The aim is to find the strain along [0001] under uniaxial stress at which InAlSb2 (R3m) has a band gap of 0.209 eV, to within 0.010 eV. Calculations were carried out with PBE in CP2K. Only the following settings can be computed: -3, -2, -1 and 0 %.

At 0 %, the initial calculation yields 0.165 eV. The value from the first run, taken at an end of the range, was too low. Since the search cannot go further in that direction, it proceeds to -1 %, where the value is 0.236 eV. Between the adjacent settings -1 % and 0 %, the results bracket the target of 0.209 eV, yet both lie outside the tolerance. The best available choice is therefore -1 %, which gives 0.236 eV. By linear interpolation, the target corresponds to about -0.6 %.